The question here is which of the 14 barium vacancies comes to a defect formation energy of 6.64 eV, to within 0.40 eV. Calculations are done one candidate at a time, with r2SCAN in the unnamed code.

The table below lists the outward shift of the neighbours of each candidate, taken from earlier calculations.

| candidate | crystal structure | defect | mean outward shift of neighbours (Å) |
|---|---|---|---|
| Ba2SrTi3O9 | Pm | Ba vacancy (site 1 of 2), cell of 29 atoms | 0.024 |
| BaAl2 | cubic Laves | Ba vacancy, cell of 23 atoms | -0.040 |
| Ba3P4 | Fdd2 | Ba vacancy (site 2 of 2), cell of 27 atoms | 0.028 |
| BaZrS3 | Pnma | Ba vacancy, cell of 39 atoms | 0.056 |
| RbKBa6 | P-6m2 | Ba vacancy (site 2 of 2), cell of 23 atoms | -0.018 |
| Ba2GaSnP | P2_1/m | Ba vacancy (3-fold site), cell of 29 atoms | 0.085 |
| AcBa3 | P6_3/mmc | Ba vacancy, cell of 23 atoms | -0.050 |
| Ba2Sr7 | P-3m1 | Ba vacancy, cell of 35 atoms | -0.205 |
| Ba3Zn2Au2P4 | P-3m1 | Ba vacancy (next to 6 Au and 6 P), cell of 32 atoms | 0.001 |
| Ba3CaCl4F4 | I4mm | Ba vacancy (site 1 of 2), cell of 23 atoms | 0.368 |
| K2BaSi4 | Ima2 | Ba vacancy (16-fold site), cell of 27 atoms | 0.002 |
| Ba2ZrNbO6 | P4/mmm | Ba vacancy, cell of 29 atoms | 0.076 |
| BaSr3 | Fm-3m | Ba vacancy, cell of 31 atoms | -0.196 |
| Ba2TiNbO6 | P4/mmm | Ba vacancy, cell of 29 atoms | 0.051 |

Among barium vacancies, a larger outward shift of the neighbours has mostly gone with a higher defect formation energy in earlier results. The search used this as a guide.

The first candidate is the Ba vacancy in Ba2SrTi3O9, with a defect formation energy of 9.70 eV. The value is above the target, so the Ba vacancy in BaSr3 is chosen for its smaller outward shift of the neighbours of -0.196 Å. Its result is 0.90 eV. Draw a straight line through the last two results. It reaches the target near an outward shift of the neighbours of -0.052 Å. The closest remaining candidate is the Ba vacancy in AcBa3 (-0.050 Å), and it gives 1.19 eV. Too low. Moving to a larger outward shift of the neighbours, the search takes the Ba vacancy in K2BaSi4, at 0.002 Å, which returns 3.25 eV. The search ended without a match. On the results gathered and the rule that guided the search, the wanted crystal should have an outward shift of the neighbours between 0.002 Å and 0.024 Å, but none of the untried candidates falls in that range. The closest result was that of the Ba vacancy in Ba2SrTi3O9, at 9.70 eV.